## A search among crystals that contain hafnium for a given band gap

Target: a band gap of 8.173 eV, within 0.300 eV. Candidates: 15 crystals that contain hafnium. Method: HSE06 in VASP, one candidate per run. We used structures relaxed with PBEsol.

The table lists the mean atomic mass of each candidate, which is already known.

```json
[
  {"candidate": "SrHfO3", "structure": "cubic perovskite", "mean atomic mass (u)": 63},
  {"candidate": "HfTi3O8", "structure": "Cmmm", "mean atomic mass (u)": 38},
  {"candidate": "K2HfF6", "structure": "C2/c", "mean atomic mass (u)": 41},
  {"candidate": "K4ZrHfF12", "structure": "C2", "mean atomic mass (u)": 36},
  {"candidate": "HfMoS3", "structure": "P2_1/m", "mean atomic mass (u)": 74},
  {"candidate": "HfSe", "structure": "NiAs type", "mean atomic mass (u)": 129},
  {"candidate": "SrMgHfTiO6", "structure": "F-43m", "mean atomic mass (u)": 43},
  {"candidate": "KLaHf2O6", "structure": "Amm2", "mean atomic mass (u)": 63},
  {"candidate": "BaHfN2", "structure": "R3m", "mean atomic mass (u)": 86},
  {"candidate": "Y2HfGeO7", "structure": "Cm", "mean atomic mass (u)": 49},
  {"candidate": "HfTeHF", "structure": "Pmmm", "mean atomic mass (u)": 82},
  {"candidate": "HfO2", "structure": "P4_2/mnm", "mean atomic mass (u)": 70},
  {"candidate": "Zr2HfO6", "structure": "P-3m1", "mean atomic mass (u)": 51},
  {"candidate": "Hf3SiSe8", "structure": "C2/m", "mean atomic mass (u)": 100},
  {"candidate": "HfO2", "structure": "rutile", "mean atomic mass (u)": 70}
]
```

This trend holds for crystals that contain hafnium in earlier results: a higher mean atomic mass mostly means a smaller band gap. It guides the next choice.

First, Zr2HfO6: the band gap is 5.123 eV.

Below the target, the search moves to a lower mean atomic mass and takes K4ZrHfF12 (36 u). This gives 8.209 eV.

This is the crystal sought. In total, two runs were made.